Adjusting the share of As replaced by Sb to reach a set transverse speed of sound in Be2SiSnAs4 (I-4)

The aim was to find the share of As replaced by Sb for which Be2SiSnAs4 (I-4) has a transverse speed of sound of 2.877 km/s, to a tolerance of 0.030 km/s. Calculations were carried out with PET-MAD-S 1.6 in UPET. Runs are available at 0, 25, 50, 75 and 100 % and at no other settings.

We began at 100 %, which yielded 2.603 km/s. An extreme setting was used for the first run, and its value fell short of the target. The remaining candidates therefore all lay to one side of it. Moving to 75 % gave 2.737 km/s. A straight line through the last two points reaches the target at about 49 %. The nearest available setting is 50 %, which gave 2.877 km/s. With this value inside the tolerance, the search was concluded.

A complete record of these runs, given in the order in which they were performed, appears in the table below.

```
share replaced (%)  transverse speed of sound (km/s)
100                                            2.603
75                                             2.737
50                                             2.877
```